Selecting from films with (110) faces that contain nickel by maximum atomic spin moment

Among 11 films with (110) faces that contain nickel, which reaches a maximum atomic spin moment of 3.610 μB to within 0.100 μB? Calculations with GPAW 26.7.0 at the PBEsol level, one crystal at a time, decide it. The table lists the mean nearest-neighbour distance of each candidate, taken from earlier calculations.

```
candidate	crystal structure	film	mean nearest-neighbour distance (Å)
Ni(110)	fcc	7.3 Å	2.3675
FeNi2Pt(110)	Pmmm	8.4 Å	2.4842
MnNi(110)	CsCl type	16.3 Å	2.4586
MnNi2Sb(110)	Heusler	8.4 Å	2.4985
Co2NiGe(110)	Heusler	4.0 Å	2.3863
Ni3Pt(110)	P4/mmm	5.6 Å	2.4203
NiCu(110)	P4/mmm	7.0 Å	2.4287
MnInNi2(110)	Heusler	8.4 Å	2.4931
MnFeNiPd(110)	P4mm	5.7 Å	2.4680
Fe2NiPt(110)	Pmmm	8.5 Å	2.4809
Fe2CoNi(110)	P4/mmm	4.1 Å	2.3569
```

Among films with (110) faces that contain nickel, a larger mean nearest-neighbour distance has mostly gone with a larger maximum atomic spin moment in earlier results. The choice follows this.

The search begins with Fe2NiPt(110), at 2.850 μB. Too low. Next is MnInNi2(110), with the larger mean nearest-neighbour distance of 2.4931 Å, giving 3.616 μB. MnInNi2(110) meets the target with 3.616 μB, after two runs.